# Searching crystals that contain sulfur for a target density

Which of 9 crystals that contain sulfur has a density of 3.7 g/cm³, within 0.1 g/cm³? We calculate the density for one candidate at a time, using r2SCAN in VASP 6.6.1.

We already know the mean atomic mass for all candidates. The table shows these values.

| candidate | structure | mean atomic mass (u) |
|---|---|---|
| Zn3BeS4 | R3m | 41.67 |
| ZnPb3Se2S2 | Cm | 113.63 |
| Cu2HgSnSe2S2 | Fmm2 | 83.56 |
| Mg3Zn2Cd3S8 | C2/m | 49.84 |
| CdPbSeS | Pmm2 | 107.66 |
| Ge4Te2SeS | C2/m | 82.09 |
| CaPdS2O | Cmcm | 45.32 |
| Ga2CdS4 | spinel | 54.30 |
| MgPbSeS | Pmm2 | 85.63 |

The choice was guided by earlier results for crystals that contain sulfur. In that group, those with a higher mean atomic mass mostly have a higher density. The first candidate is Ga2CdS4. Its density comes out as 4.5 g/cm³. That value is too high. We move to a lower mean atomic mass and take Zn3BeS4, whose mean atomic mass is 41.67 u. The result is 3.8 g/cm³. That matches the target of 3.7 g/cm³ within the tolerance. The search ends with this crystal.